This section determines the biaxial strain in the (110) plane for which the band gap of Rb2S (antifluorite) is 1.97 eV within 0.01 eV. All runs use PBEsol in Elk 10.4.9. Runs are available at -1.2, 0, +1.2 and +2.4 % and at no intermediate or further settings.

The first calculation is done at 0 % and gives 2.00 eV. The first value exceeds the target. To find which way to go, −1.2 % is tried next, which gives 2.02 eV. The value moved away from the target. The next run is therefore at +2.4 %, on the opposite side, and gives 1.92 eV.

The target lies between the results at 0 % and +2.4 %, so the next run is at +1.2 %, between them. It gives 1.96 eV. This is within the tolerance, so the search ends after four runs. The interpolated setting that gives exactly 1.97 eV is about +0.90 %.